Here the search runs over 8 crystals of four elements, seeking a mean nearest-neighbour distance of 2.3581 Å within 0.0100 Å. We compute one candidate at a time, with HSE12 in the unnamed plane-wave code.

The candidates and their known mean atomic masses are as follows.

```
candidate           mean atomic mass (u)
Cu2HgSiTe4 (I-42m)                   108
Cu3AsSeS3 (R3m)                       55
Cu3AsSe3S (R3m)                       67
Cd2Ag3BiO6 (C2/m)                     71
Cu3AsSe2S2 (Cmm2)                     61
ZnCd2Co6Si3 (Cmmm)                    61
Ag2HgSiTe4 (I-42m)                   119
Cu2HgSnSe4 (I-42m)                    95
```

We choose with a rule drawn from earlier results for crystals of four elements: a higher mean atomic mass mostly means a larger mean nearest-neighbour distance.

The first candidate is Cu2HgSiTe4, with a mean nearest-neighbour distance of 2.5861 Å.

That is too high, so next we take a crystal with a lower mean atomic mass: Cd2Ag3BiO6, whose mean atomic mass is 71 u. It gives 2.1153 Å.

The linear estimate from the last two results places the target near a mean atomic mass of 90 u. The closest remaining candidate is Cu2HgSnSe4, at 95 u, which yields 2.4888 Å.

It is worth recording where this search finishes. The bounds on the mean atomic mass are 71 u and 95 u, fixed by the results so far and by the guiding rule, and no untried crystal falls between them. The best we managed was 2.4888 Å, for Cu2HgSnSe4, after three runs in total.